# Finding the pressure that gives TiSi2SnC2 (P3m1) a chosen mean nearest-neighbour distance

Our question concerns TiSi2SnC2 (P3m1): which pressure yields a mean nearest-neighbour distance of 2.059 Å within 0.002 Å? We proceed by running MACE-MPA-0 calculations in MACE. Since calculations could be done at 0, 2, 4 and 8 GPa only, the question must be answered among these values.

We begin at 0 GPa and obtain 2.071 Å. Because pressure usually brings the atoms closer together and the current value is too high, the search moves to 4 GPa. The result there is 2.047 Å.

From a straight line through the two latest points, the target should lie at roughly 2.0 GPa. A run at 2 GPa, the nearest setting to this, yields 2.059 Å. The result is therefore acceptable and no further runs are needed.